I want to find, among 10 crystals that contain manganese, one with a maximum atomic spin moment of 1.7 μB, within 0.1 μB. I compute the candidates one after another with PBE in VASP. The table below lists the volume per atom of each candidate, taken from earlier calculations.

```
candidate    structure  volume per atom (Å³)
Ca2Mn6As5       I4/mmm                  17.1
Mn2FeCo2        I4/mmm                  10.7
Mn2Ni3Pd3N2       P4mm                  12.7
La2Mn3Cu9P7         Pm                  14.8
Ta3Mn2Co5B5       Pmmn                  10.2
MgMn6Al3As3      P-6m2                  14.4
MnPbO2            R-3m                  14.1
TiMnB3C           Pbam                   8.1
Mn2Rh3C4      P6_3/mmc                   9.8
Mn5CoSiAs3      Cmc2_1                  13.4
```

Guide for the search: among crystals that contain manganese, earlier results show that a larger volume per atom mostly comes with a larger maximum atomic spin moment.

The first candidate is TiMnB3C, which gives 0.0 μB.

The last value is too low. I continue with Ta3Mn2Co5B5, whose volume per atom of 10.2 Å³ is larger, and get 1.7 μB.

This is the crystal sought. The search is complete.